Finding the shear strain between [100] and [010] that sets the band gap of GaAl3N4 (Pm)

We wish to know the shear strain between [100] and [010] at which the band gap of GaAl3N4 (Pm) comes to 3.41 eV, give or take 0.01 eV. Calculations with PBEsol, carried out in the unnamed code, will settle the question. The settings at which a run can be made are 0, +1.2, +2.4 and +3.6 %, and none besides.

Starting at 0 %, the result is 3.48 eV.

The opening run, at an extreme setting, gave too high a value. That leaves settings on a single side. Next is +2.4 %, with a result of 3.41 eV. We are within the tolerance, so the search is complete.